Which of 9 crystals that contain sulfur has an effective electron mass of 0.41 mₑ, within 0.02 mₑ? I calculate the effective electron mass with r2SCAN+rVV10 in VASP, one candidate at a time. The geometries were fixed in advance by a relaxation with HSE06+D3, and these calculations used them as they were. The following table lists the band gap for every candidate, as known from earlier calculations.

```
candidate,structure,band gap (eV)
H3C4S2NO,P-1,1.4
P2Te2S,R-3m,0.4
SiS2,P2_1/c,3.6
As2Te2S,R-3m,0.7
MoS2,R3m,1.1
CS14,R-3m,2.8
Sb2S3,Pnma,1.5
SnS2,P2_1/c,2.4
WS2,P6_3/mmc,1.2
```

Earlier results for crystals that contain sulfur show that those with a larger band gap mostly have a larger effective electron mass. I use this to guide my choice. I start with SiS2, whose effective electron mass comes out as 0.65 mₑ. The result lies above the target. Next I take CS14, with a smaller band gap of 2.8 eV, and obtain 0.67 mₑ. The rule of thumb fails for CS14: its result lies further from the target. So the band gap is only part of the picture, and I keep searching. Since the value is too high, I choose a crystal with a smaller band gap, namely Sb2S3 at 1.5 eV. Its result is 0.40 mₑ. With this crystal I have found the one with 0.41 mₑ, after three runs in all.